The target is a Drude plasma energy of 6.6 eV, within 0.1 eV. The candidates are 11 crystals of space group F-43m. They are calculated one after the other with PBEsol in VASP.

The table lists the Fermi velocity of each candidate from earlier calculations.

| candidate | mean Fermi velocity (×10⁵ m/s) |
|---|---|
| Li2GaAu | 10.32 |
| Li2InPt | 8.79 |
| Li2AlAg | 10.00 |
| Li2GaPd | 8.59 |
| Li2InPd | 8.85 |
| Li2TlAu | 10.38 |
| Li2InAu | 10.64 |
| AlCoCuIr | 2.73 |
| AlCoCuRh | 2.46 |
| Li2AgSn | 10.22 |
| Li2AlRh | 7.88 |

Among crystals of space group F-43m, those with a higher Fermi velocity mostly have a higher Drude plasma energy. We use this trend to choose the next candidate.

The search begins with Li2GaAu. The result is 7.7 eV.

Above target. We move to a lower Fermi velocity and calculate Li2AlRh, at 7.88 ×10⁵ m/s. This gives 6.6 eV.

Its result meets the target of 6.6 eV. This crystal is the answer.